**The Debye temperature of crystals that contain oxygen: locating a crystal with a wanted value**

Here it is shown how one of 8 crystals that contain oxygen can be found with a Debye temperature within 10 K of 547 K. Each calculation is made with SOGGA in VASP 6.6.1 and covers a single candidate. Each candidate has a known mean atomic mass, and these values are listed in the following table.

| candidate | mean atomic mass (u) |
|---|---|
| YAl3O6 (R3) | 27 |
| W2S5O (I4/mmm) | 68 |
| Zr2SiGeO8 (I-4m2) | 34 |
| Y3AlO6 (R3) | 39 |
| ZrHfSiGeO8 (I-4m2) | 42 |
| LaScO3 (P-6m2) | 46 |
| LaLuO3 (P-6m2) | 72 |
| TeSeO6 (R-3) | 38 |

Among crystals that contain oxygen, a higher mean atomic mass has mostly been found together with a lower Debye temperature in earlier results. The search is guided by this rule.

The first candidate is YAl3O6, for which a Debye temperature of 754 K is obtained.

A higher mean atomic mass should bring the value down, so LaScO3 is chosen, with 46 u. Its result is 381 K.

A straight line through the last two results puts the target at a mean atomic mass of about 38 u. Of the remaining candidates, TeSeO6 comes nearest, with 38 u, and gives 654 K.

From the last two results, a straight line suggests a mean atomic mass of about 41 u. The candidate closest to this is ZrHfSiGeO8, with 42 u, and a value of 588 K is found.

Here a search is seen to end without a result. The guiding rule and the values obtained so far suggest that the wanted mean atomic mass lies between 42 u and 46 u. However, no remaining candidate has a mean atomic mass in this window, so no further run is made. The closest value, 588 K, belongs to ZrHfSiGeO8.